The question taken up next concerns GeB12C2 (Cm): which strain along [001] under uniaxial stress gives it a band gap of 1.963 eV, to within 0.030 eV? It is settled by calculations with PBE in CP2K. For the structures themselves, a prior relaxation with PBEsol was used. Calculations are available at -2.4, -1.2, 0, +1.2 and +2.4 % and at no other settings.

A first calculation is made at −2.4 % and returns 2.600 eV. The first run was placed at one end of the range of settings, and its result came out too high. Only settings on one side are left to try, so the search moves to 0 %, which gives 2.305 eV. A linear estimate from the last two results puts the target near +2.8 %. The closest setting that can be used is +2.4 %, where the result is 1.979 eV. With this result inside the tolerance, the search stops here, having taken three runs.

The complete sequence of runs, as carried out, is summarised in the following table.

| strain (%) | band gap (eV) |
|---|---|
| −2.4 | 2.600 |
| 0 | 2.305 |
| 2.4 | 1.979 |